### Finding the strain along [001] under uniaxial stress that gives ZrO2 (P4_2/nmc) a target band gap

We want to find the strain along [001] under uniaxial stress at which ZrO2 (P4_2/nmc) has a band gap of 3.618 eV, to within 0.020 eV, using PBEsol in VASP. The calculations can only be carried out at -3, -1.5, 0, +1.5 and +3 %, so the answer has to come from among these settings.

The search begins at 0 %, where the value is 3.978 eV.

The value is too high, and one run cannot show which direction helps, so we add a run at -3 %, giving 3.630 eV. The result is within the tolerance, which completes the search after two runs.